### Finding the right share of Ga replaced by In for the band gap of GaP (zinc blende)

The goal is to find the share of Ga replaced by In at which the band gap of GaP (zinc blende) comes to 0.402 eV, give or take 0.050 eV. The tool for this is LDA, run in ABINIT. Before these calculations, the structures had already been relaxed with PBEsol. The calculations could be run only at 0, 25, 50, 75 and 100 %.

A first run at 75 % returns 0.640 eV. That is too high. A single run does not show which way to go, so a second run follows at 25 %. It gives 1.064 eV. The change went the wrong way. The next run reverses course to 100 %. It returns 0.436 eV. This meets the target closely enough, and the search ends.